For SiO2 (P4_12_12), the aim is to locate the share of Si replaced by Ge at which the density equals 3.6 g/cm³ within 0.1 g/cm³. The runs below were done with MACE-MPA-0 in MACE. For this question the available runs cover 0, 25, 50, 75 and 100 % only.

The search begins at 0 %, where the result is 2.1 g/cm³.
The opening run sat at the end of the available range and fell short of the target. Only one direction is left to try, so 25 % follows, with a result of 2.5 g/cm³.
A straight line through the last two runs reaches the target at about 94 %. The nearest available setting is 100 %, which gives 3.6 g/cm³.
With this the result falls inside the tolerance, so no further runs are needed.